Target: a minimum direct gap of 4.88 eV for LaLuO3 (Pnma), with a tolerance of 0.01 eV. We vary the biaxial strain in the (100) plane and calculate each case with LAK in VASP. Before these calculations, the structures had been relaxed with r2SCAN. Only -3.6, -2.4, -1.2 and 0 % are possible settings for a run here.

Run one, at 0 %: 5.00 eV. The first run used an end of the available range and gave a value above the target. Only settings on one side remain, so −2.4 % is run next. It gives 4.94 eV.

That step went the right way but not far enough, so we go on to −3.6 %. It gives 4.88 eV. The result matches 4.88 eV within the tolerance, which ends the search after three runs.